This brief searches 9 crystals with the fluorite structure for one whose Young's modulus is 96.7 GPa, to within 4.0 GPa. Each candidate is calculated in turn with PBEsol, using VASP.

The mean nearest-neighbour distance of each candidate is known from earlier calculations and is listed below.

| candidate | mean nearest-neighbour distance (Å) |
|---|---|
| TiCl2 | 2.650 |
| CdF2 | 2.337 |
| CaCl2 | 2.871 |
| BaF2 | 2.675 |
| CaBr2 | 3.051 |
| SnF2 | 2.510 |
| CeO2 | 2.337 |
| NiGe2 | 2.454 |
| NiSi2 | 2.334 |

Within crystals with the fluorite structure, those with a larger mean nearest-neighbour distance have mostly shown a lower Young's modulus in earlier results, and this guides the search.

For CeO2, the first candidate, the calculated Young's modulus is 212.6 GPa. To bring the value down, the search moves to a larger mean nearest-neighbour distance. With 2.871 Å, CaCl2 is chosen, and it gives 40.1 GPa. A linear estimate from the last two results places the target near a mean nearest-neighbour distance of 2.696 Å. The closest remaining candidate is BaF2 (2.675 Å), which yields 68.3 GPa. A linear estimate based on the last two results points to a mean nearest-neighbour distance of about 2.478 Å, and NiGe2, the nearest remaining candidate at 2.454 Å, yields 94.9 GPa. This crystal meets the target within the tolerance, which ends the search after four runs.